Which of 11 crystals that contain hafnium has an elastic constant C11 of 111.95 GPa, within 8.00 GPa? The elastic constant C11 is calculated with MACE-MPA-0+D3(BJ) in MACE, one candidate at a time. Values of the volume per atom for all candidates were available from earlier calculations and are collected below.

```json
[
  {"candidate": "Sr2HfPbO6", "structure": "Fm-3m", "volume per atom (Å³)": 14.62},
  {"candidate": "Hf3Si3N8", "structure": "R3", "volume per atom (Å³)": 11.32},
  {"candidate": "HfMnIrGe", "structure": "F-43m", "volume per atom (Å³)": 15.03},
  {"candidate": "Sr2HfGeO6", "structure": "Fm-3m", "volume per atom (Å³)": 12.38},
  {"candidate": "Hf3PtSe5S3", "structure": "P3m1", "volume per atom (Å³)": 22.47},
  {"candidate": "ZrHfTiSiSe8", "structure": "I-4", "volume per atom (Å³)": 21.95},
  {"candidate": "Zr2Hf3Se10", "structure": "P-3m1", "volume per atom (Å³)": 24.15},
  {"candidate": "Hf2SO", "structure": "P-6m2", "volume per atom (Å³)": 13.92},
  {"candidate": "HfSe2", "structure": "CdI2 type", "volume per atom (Å³)": 23.91},
  {"candidate": "Sr3HfSnO7", "structure": "I4mm", "volume per atom (Å³)": 14.54},
  {"candidate": "SrCaHf2O6", "structure": "P4/mmm", "volume per atom (Å³)": 13.79}
]
```

For crystals that contain hafnium, earlier results indicate that the elastic constant C11 is mostly lower where the volume per atom is larger. The choice of candidates follows this.

The first candidate is Sr2HfPbO6, with an elastic constant C11 of 283.22 GPa. Being above the target, this calls for a larger volume per atom. HfSe2, at 23.91 Å³, gives 113.75 GPa. The crystal matches the target value 111.95 GPa within the tolerance, which ends the search.